**Finding the pressure that gives NiPtAsI (P3m1) a chosen Fermi velocity**

Let's find the pressure at which the Fermi velocity of NiPtAsI (P3m1) hits 3.611 ×10⁵ m/s, within 0.030 ×10⁵ m/s. We use VASP with PBE for each run. Keep in mind that runs are possible only at 0, 2, 4, 6 and 8 GPa, and at no other setting.

Starting at 2 GPa, we get 3.561 ×10⁵ m/s. That is too low, and from one run we can't tell which way to go. So we try 4 GPa as well, which gives 3.686 ×10⁵ m/s. We end up with 2 GPa and 4 GPa, two neighbouring settings whose results bracket 3.611 ×10⁵ m/s without either falling within the tolerance. The closer one is 2 GPa, at 3.561 ×10⁵ m/s. A straight line between them crosses the target at about 2.8 GPa.